This section asks what biaxial strain in the (001) plane brings the volume per atom of Si (I4_1/amd) to 14.84 Å³. A tolerance of 0.03 Å³ applies, and the calculations use PBEsol in VASP 6.6.1. The accessible settings are limited to -1, 0, +1 and +2 %.

A first run at 0 % gives 15.03 Å³. The value so far is too high. It is known that stretching a crystal usually gives it more volume. The next run therefore uses -1 %, which gives 14.82 Å³. This result is within the tolerance. No further run is needed. Interpolation between the calculated points gives about -0.90 % for a value of exactly 14.84 Å³.